Problem: find the biaxial strain in the (10-10) plane for which the mean nearest-neighbour distance of La2Se2S (P-6m2) equals 2.9081 Å within a tolerance of 0.0010 Å. Calculations use r2SCAN in VASP 6.6.1. Consider only -1.5, -1, -0.5 and 0 %, since runs at any other setting are not possible here.

A first calculation at 0 % gives 2.9163 Å.
The value so far is too high. Since stretching a crystal usually moves its atoms apart, the next setting is −0.5 %. It gives 2.9088 Å.
This meets the target of 2.9081 Å within the tolerance. The search ends after two runs.